Among 12 crystals of space group Pmmm, one is sought whose mean nearest-neighbour distance lies within 0.05 Å of 3.25 Å. Each candidate is calculated in turn with PBE in VASP 6.6.1.

The mean atomic mass of each candidate is already known and is listed below.

| candidate | mean atomic mass (u) |
|---|---|
| Ti3NbSi4 | 43.6 |
| Fe3Ni3Si2 | 50.0 |
| TiCoPtRu | 100.7 |
| Ti2NbVSi4 | 44.0 |
| HfIrRu2O8 | 58.4 |
| HfGe3O8 | 43.7 |
| Cs2Sn2I3Br3 | 112.4 |
| Hf4Ti2SiGeO16 | 48.6 |
| Sc2Cu3Ru3C2 | 60.8 |
| CdSb | 117.1 |
| Ga2Ni3Ag3 | 79.9 |
| Mn2HgSn | 107.3 |

Within crystals of space group Pmmm, the mean atomic mass and the mean nearest-neighbour distance have so far tended to rise together, those with a higher mean atomic mass mostly having a larger mean nearest-neighbour distance. This informs the selection.

The search starts with TiCoPtRu, which gives 2.65 Å. Too low. Moving to a higher mean atomic mass, the search takes Cs2Sn2I3Br3, whose mean atomic mass is 112.4 u, and obtains 3.26 Å. The crystal sought has thus been found, and the search is complete.